At which biaxial strain in the (0001) plane does the mean nearest-neighbour distance of Si2GeSn2 (R3m) come to 2.5191 Å, within 0.0030 Å? To answer this, PET-MAD-S 1.6 calculations are run in UPET 0.3.1 at several settings. Only the settings -2, -1, 0, +1 and +2 % can be computed.

The search starts at 0 %, where the result is 2.5380 Å. The current result is too high. Since stretching a crystal usually moves its atoms apart, the next setting is chosen on the side that corrects this, which is -2 %. It gives 2.5137 Å. With the target between the values found at -2 % and 0 %, the search continues at -1 %, in between. The result is 2.5263 Å. No available setting meets the tolerance. The neighbouring settings -2 % and -1 % give results on either side of 2.5191 Å, and of the two, -2 % comes closest with 2.5137 Å. Interpolating linearly between them places the target near -1.6 %.